**Among crystals of space group R-3, a crystal with the wanted band gap**

Goal: find, among 13 crystals of space group R-3, a crystal whose band gap is 5.6 eV give or take 0.2 eV. Method: PBEsol, code: ABINIT 10.8.3, one crystal per run. The following table collects the formation energy of the candidates from earlier calculations.

```
candidate  formation energy (eV/atom)
Li2TaNbO6                     -2.6942
BaSnB2O6                      -2.4427
BaZrB2O6                      -2.9930
SnPb6Te7                      -0.3610
Li8PbO6                       -1.7352
CsNbF6                        -3.1924
LiNbO3                        -2.6114
SnPb6Se7                      -0.5218
Li8GeO6                       -1.9213
Li8SnO6                       -1.9147
LiTaF3                        -2.4307
SrCaC2O6                      -2.3375
Na2NbBiO6                     -1.8198
```

Earlier results tell us that for crystals of space group R-3, the band gap is mostly smaller when the formation energy is higher. That guides the choice here.

For Na2NbBiO6, the first candidate, the band gap is 1.1 eV. Since we fell short, we look for a lower formation energy. CsNbF6, at -3.1924 eV/atom, gives 5.6 eV. That meets the target of 5.6 eV within the tolerance, and the search stops here.